The target is a lattice parameter a of 3.7552 Å for Ga4Te3S3 (Immm), with a tolerance of 0.0060 Å. The pressure is varied between runs, each calculated with r2SCAN in VASP 6.6.1. At settings other than 0, 1, 2 and 4 GPa, no runs could be done.

The calculation at 4 GPa serves as a starting point and gives 3.7185 Å. The current result is too low, and pressure usually shortens the lattice parameters. This fixes the side on which the next setting is chosen. At 1 GPa the calculation gives 3.7857 Å. A linear estimate from the last two results places the target near 2.4 GPa. The run is made at 2 GPa, the closest available setting, and yields 3.7537 Å. The deviation from the target is now within the tolerance, and the search is concluded.